Crystals that contain platinum screened for a given elastic constant C11

This search went through 10 crystals that contain platinum to find one with an elastic constant C11 of 51.19 GPa, within 8.00 GPa, with the elastic constant C11 obtained for each candidate in turn from MACE-MPA-0 calculations in MACE. The table below gives the volume per atom for each candidate, taken from calculations made earlier.

```
candidate              volume per atom (Å³)
Cu6AgPt (P-6m2)                       13.23
HfPtGe (half-Heusler)                 19.56
Fe3Co2Pt7 (P-4m2)                     14.26
PdPt3Si4 (I4mm)                       14.34
CoCu9Pt2 (P4/mmm)                     12.60
BaCdPt (P-6m2)                        29.48
TiAlCuPt (F-43m)                      14.56
Co2Pt3Si10 (I4/mmm)                   14.96
Cu2AgPt (P4mm)                        14.42
K3PtO2 (P4_2/mnm)                     22.87
```

For crystals that contain platinum, earlier results had shown that the volume per atom and the elastic constant C11 mostly moved in opposite directions, with a larger volume per atom giving a lower elastic constant C11. We relied on this when choosing.

CoCu9Pt2 was taken first, and its elastic constant C11 came out at 187.84 GPa. That was too high, so a crystal with a larger volume per atom came next: K3PtO2, whose volume per atom was 22.87 Å³. It gave 55.99 GPa. This crystal met the requirement, and no further candidates were checked.